At which share of C replaced by P does the lattice parameter a of WSiC2 (R3m) reach 3.163 Å, within 0.003 Å? Calculations with PBE in VASP answer this. The data set covers 0, 7.14, 12.5 and 25 % and no other settings.

Run 1 is at 7.14 %. The result is 3.142 Å.

The result is below the target. A second run at 12.5 % shows the direction. It gives 3.162 Å. This matches the target of 3.163 Å within the tolerance. The search stops after two runs.